Among 10 crystals that contain phosphorus, which reaches a Debye temperature of 322.2 K to within 6.0 K? Unnamed-code calculations with PBE, one candidate at a time, will tell. The mean atomic mass of each candidate is already known:

| candidate | mean atomic mass (u) |
|---|---|
| Sn2AsP (P4/mmm) | 85.8 |
| Ga3InP4 (P3m1) | 56.0 |
| Al2Ga2As3P (Fmm2) | 56.1 |
| ScP (rock salt) | 38.0 |
| Ga2InAs2P (P3m1) | 72.5 |
| Al3In3SbAs3P2 (P31m) | 69.5 |
| Al4SbAs2P (P-42m) | 51.3 |
| In2PO5 (P-1) | 42.6 |
| Al2AsP (C2) | 40.0 |
| AlInAsP (P3m1) | 61.9 |

Earlier results for crystals that contain phosphorus show that those with a higher mean atomic mass mostly have a lower Debye temperature. This guides the choice of candidates. First run: Al4SbAs2P, giving 375.2 K. Since that is too high, AlInAsP, with a higher mean atomic mass of 61.9 u, is next. Result: 322.6 K. The crystal fits the target 322.2 K. The search is finished.